Screening crystals of space group Amm2 for a target formation energy

This search looks among 12 crystals of space group Amm2 for one with a formation energy of −0.6715 eV/atom, within 0.0800 eV/atom. Candidates are calculated one by one with PBEsol in VASP 6.6.1. Earlier calculations report the mean nearest-neighbour distance for all candidates. The values are collected in the following table.

| candidate | mean nearest-neighbour distance (Å) |
|---|---|
| Cr3Fe3Ge2 | 2.474 |
| Ta3W3B2P2 | 2.322 |
| AlGa3Sb4 | 2.650 |
| Co3Au3Sn2 | 2.594 |
| TiNbAl3PtRu4 | 2.554 |
| Zr2GeSnO8 | 1.970 |
| GeSnSeS | 2.670 |
| Hf2Ni8AsP3 | 2.290 |
| Sc2Hf4FeSb2 | 2.739 |
| HfTiPb2S6 | 2.415 |
| SrTaPbBiO6 | 2.075 |
| Y2AlIn3N6 | 2.183 |

For crystals of space group Amm2, earlier results link the mean nearest-neighbour distance and the formation energy. A larger mean nearest-neighbour distance mostly means a higher formation energy. The choice of candidates follows this rule.

First, GeSnSeS is calculated. The result is −0.3040 eV/atom. Since the value is too high, we move to a smaller mean nearest-neighbour distance. The candidate is TiNbAl3PtRu4 (2.554 Å), which gives −0.6920 eV/atom. This crystal is the one we looked for. The search ends here.